## Finding the biaxial strain in the (001) plane at which CdSb (Pbca) has the desired density

Calculations with PBE, run in the unnamed plane-wave code, are used to find the biaxial strain in the (001) plane that gives CdSb (Pbca) a density of 6.383 g/cm³ within 0.006 g/cm³. The available settings are limited to 0, +0.5, +1 and +1.5 %, and no runs can be made at other values.

The first run, at 0 %, gives 6.422 g/cm³. It is known that stretching a crystal usually lowers its density. With the current value too high, this points to +1 % as the next setting, which gives 6.348 g/cm³. A straight line through the last two runs reaches the target at about +0.53 %. The nearest setting available is +0.5 %, which gives 6.384 g/cm³. This value meets the tolerance, and no further runs are needed.